Among 16 crystals of space group P3m1, the aim was to find one whose effective hole mass is 0.36 mₑ, give or take 0.04 mₑ. Each candidate was calculated in turn with PBEsol, using GPAW. I should mention that the crystal structures were relaxed beforehand with r2SCAN, not with the method used here. For each candidate, the band gap is known from earlier work, and I've listed it below.

| candidate | band gap (eV) |
|---|---|
| ZnCd2HgS4 | 0.579 |
| MgCd3Te2Se2 | 0.432 |
| Si2GePbO8 | 1.375 |
| BeCd2SeS2 | 0.814 |
| BaTiS3 | 0.637 |
| Zn2BeSeS2 | 1.875 |
| InBN2 | 0.880 |
| Al3SbAsP | 0.499 |
| B3SbAsP | 0.489 |
| Zn2TeSe | 0.442 |
| YAlO3 | 2.665 |
| BeCd2Se3 | 0.791 |
| BePb2SeS2 | 0.550 |
| Zn3BeS4 | 2.477 |
| GaInN2 | 0.308 |
| Zn2BeS3 | 2.667 |

Within crystals of space group P3m1, earlier results point to a larger effective hole mass for those with a larger band gap in most cases, so I used that as a guide. Si2GePbO8 was calculated first and gave an effective hole mass of 2.72 mₑ. Too high, so I moved to a crystal with a smaller band gap, namely GaInN2 (0.308 eV), which gave 0.14 mₑ. A straight line through the last two results puts the target at a band gap of about 0.399 eV. Of those left, MgCd3Te2Se2 comes nearest with 0.432 eV, and it gave 0.23 mₑ. Being below the target, this pointed towards a larger band gap, so I took ZnCd2HgS4 next, with a band gap of 0.579 eV, and got 0.24 mₑ. That is too low, so the next candidate had a larger band gap: BeCd2Se3, at 0.791 eV. It gave 0.26 mₑ. With the result too low, I turned to InBN2, which has a larger band gap (0.880 eV), and obtained 0.38 mₑ. So this is the crystal in question, and the search ended after six runs.